## Finding a wanted bulk modulus among elemental crystals

My question here is which of 10 elemental crystals reaches a bulk modulus of 16.00 GPa, with a tolerance of 3.00 GPa. I answered it by calculating candidates one after another with WC in SIESTA. The following table summarises the mean nearest-neighbour distance of each candidate, taken from calculations carried out earlier.

| candidate | structure | mean nearest-neighbour distance (Å) |
|---|---|---|
| Sn | diamond | 2.8454 |
| Sr | bcc | 3.9949 |
| As | Pm-3m | 2.7295 |
| Se | P3_221 | 2.5054 |
| Fe | bcc | 2.4276 |
| Te | P3_221 | 2.9900 |
| Al | P6_3/mmc | 2.8333 |
| Pb | fcc | 3.5195 |
| Na | bcc | 3.6172 |
| Sn | I4/mmm | 3.3017 |

Among elemental crystals, a larger mean nearest-neighbour distance has mostly gone together with a lower bulk modulus in earlier results, and I let this guide my choice. The first candidate is Fe, with a bulk modulus of 210.54 GPa. Too high. The next choice is therefore Sr, with a larger mean nearest-neighbour distance of 3.9949 Å. Its result is 15.27 GPa. This crystal is the one sought, and two runs were enough to find it.